Searching crystals of four elements for a target longitudinal speed of sound

We have 9 crystals of four elements and want one whose longitudinal speed of sound is 7.4 km/s, give or take 0.2 km/s. We calculate the longitudinal speed of sound for one candidate after another with PET-OMat-S in UPET. We already know the mean atomic mass of every candidate, so we list it here:

\begin{tabular}{lr}
\hline
candidate & mean atomic mass (u) \\
\hline
Al8AgAu4Pt3 (P1) & 106.05 \\
Rb2KScF6 (Fm-3m) & 36.90 \\
TaNbW2Si5 (Cm) & 86.88 \\
Ti2Pt2SiGe (P-4m2) & 97.77 \\
YSc2InN4 (Cmmm) & 43.71 \\
TiAgRuW (P4mm) & 110.16 \\
Al2GaP2N (Cm) & 33.27 \\
HgPbSeS (P4/mmm) & 129.71 \\
Zn2HgTe2S (P3m1) & 103.10 \\
\hline
\end{tabular}

For crystals of four elements, earlier results tell us something useful: when the mean atomic mass is higher, the longitudinal speed of sound is mostly lower. So we let the mean atomic mass steer the search. The first candidate is Ti2Pt2SiGe, which gives 5.1 km/s. The result is below the target, so we go for a lower mean atomic mass. With Rb2KScF6, at 36.90 u, we get 4.0 km/s. With Rb2KScF6, we move further from the target instead of closer. So mean atomic mass doesn't decide everything, and we go on. Since we're below the target, we try Al2GaP2N, with its lower mean atomic mass of 33.27 u. It gives 7.4 km/s. This crystal fits 7.4 km/s, and the search ends here after three runs.